Which of 9 crystals of space group Cm reaches a maximum zone-centre phonon frequency without LO shift of 232.5 cm⁻¹, within 20.0 cm⁻¹? To answer this, I computed the maximum zone-centre phonon frequency without LO shift of one candidate at a time with SevenNet-l3i5 in SevenNet 0.13.0.

Table 1 lists the bulk modulus of each candidate, taken from earlier calculations.

```
candidate,bulk modulus (GPa)
YScGa4N6,149.8
Ge5Te3SeS,27.2
Al3Ga2InSb6,37.6
Y2VGaO7,108.2
Al2Ga2GeO8,157.5
YGa2InO6,108.7
Mg2Sn2SeS3,32.2
GdGa2InO6,105.9
Al4As3P,71.4
```

Among crystals of space group Cm, a higher bulk modulus has in earlier calculations mostly gone together with a higher maximum zone-centre phonon frequency without LO shift, and I relied on this to choose the next candidate.

I started the search with Y2VGaO7, whose maximum zone-centre phonon frequency without LO shift came out as 911.7 cm⁻¹. The value exceeds the target. I therefore chose a candidate with a lower bulk modulus, namely Ge5Te3SeS (27.2 GPa), and obtained 231.7 cm⁻¹. This agrees with 232.5 cm⁻¹ within the tolerance, so no further candidates needed to be examined.